### Finding the biaxial strain in the (0001) plane that gives Zr4WC5 (R-3m) a chosen density

Here the biaxial strain in the (0001) plane serves as the setting to be tuned. The goal is a density of 8.036 g/cm³ for Zr4WC5 (R-3m), within 0.020 g/cm³, as calculated with vdW-DF-C09 in SIESTA. The available runs cover the settings -1, 0, +1 and +2 %. No other setting can be run.

The first run, at 0 %, gives 8.267 g/cm³. The value obtained so far was too high. It is known that stretching a crystal usually lowers its density. The next run therefore used +2 %, on the side this points to. It gave 8.043 g/cm³. The target was 8.036 g/cm³, and this result lies within the tolerance. The search therefore ends.